The task is to find which of 16 crystals of space group P3m1 has a maximum zone-centre phonon frequency without LO shift of 1001.21 cm⁻¹, within 30.00 cm⁻¹. The maximum zone-centre phonon frequency without LO shift is calculated for one candidate at a time, with MACE-MPA-0 in MACE 0.3.16.

For every candidate, the mean atomic mass is already known. It is given in the table below.

```
candidate  mean atomic mass (u)
Ga2BAs3                   62.50
GePb2C                   124.76
Si3C13                    15.02
GaAuPd2Sn                119.65
HgSiN2                    64.17
SiSn3C2                   68.04
V2GeSnC2                  52.87
GaAuS2                    82.70
NiRhRu2                   90.94
AlInBAs3                  62.90
MgSnPbTe3                122.17
CdGeN2                    53.26
CdAg2Sn                  111.72
In6AsP5                   76.56
YGa4BN6                   38.55
NbAlMo                    71.95
```

Among crystals of space group P3m1, a higher mean atomic mass mostly goes with a lower maximum zone-centre phonon frequency without LO shift. The search uses this to pick candidates.

The search starts with GaAuPd2Sn. The result is 188.50 cm⁻¹.

The result is too low. So the search turns to a lower mean atomic mass. The choice is YGa4BN6, at 38.55 u. Its result is 998.36 cm⁻¹.

The tolerance is met. The search ends after two runs.